To find the biaxial strain in the (0001) plane at which the volume per atom of Zn2Cd4Se5S (P3m1) is 25.36 Å³, within 0.02 Å³, I ran a series of calculations with PBEsol in VASP 6.6.1. The settings open to us are -1.5, -1, -0.5 and 0 %, and no other values can be run.

My starting point was 0 %, and the result there was 25.67 Å³. Since the value was too high and stretching a crystal usually gives it more volume, the sensible next step was -0.5 %. It gave 25.52 Å³.

A straight line through the last two runs reaches the target at about -1.03 %, and the nearest setting available is -1 %, which gave 25.36 Å³. Since this lies within the tolerance, the search was complete after three runs.